Target: a volume per atom of 11.969 Å³ within 0.010 Å³ for Si2GeN4 (P2_1/m). Variable: biaxial strain in the (100) plane. Calculations: GFN1-xTB, tblite. Only the settings -0.5, 0, +0.5 and +1 % are available for calculation.

Run 1 (0 %): 11.834 Å³. It is known that stretching a crystal usually gives it more volume. With the value too low, the search moves to +0.5 %, which gives 11.902 Å³.

The last two runs, joined by a straight line, put the target near +0.99 %. Run at +1 %, the closest available: 11.970 Å³. The target is 11.969 Å³, and this result is within the tolerance. Total: three runs.